# Finding the biaxial strain in the (111) plane at which CoSi2 (fluorite) reaches a target density

The aim is the biaxial strain in the (111) plane at which CoSi2 (fluorite) has a density of 5.151 g/cm³, to within 0.007 g/cm³. Calculations use PBEsol in SIESTA 5.4.2. The available settings are -2.25, -1.5, -0.75 and 0 %. No other setting can be run.

A first run at 0 % yields 5.061 g/cm³.

It is known that stretching a crystal usually lowers its density. Because the current value is too low, the next run used −1.5 % and obtained 5.151 g/cm³.

Since the result is within the tolerance, the search ends.